At which strain along [0001] under uniaxial stress does the volume per atom of TaMo3As4 (P-6m2) reach 16.44 Å³, within 0.01 Å³? Calculations with PET-MAD-S 1.6 in UPET can answer this. Runs were possible at a fixed set of settings only. These were -1, 0, +1 and +2 %.

We start at 0 %. The result is 16.50 Å³.

The search tries −1 % next and gets 16.44 Å³. The reason for this choice is simple. The value was too high, and stretching a crystal usually gives it more volume.

This is close enough to the target of 16.44 Å³. The search stops after two runs.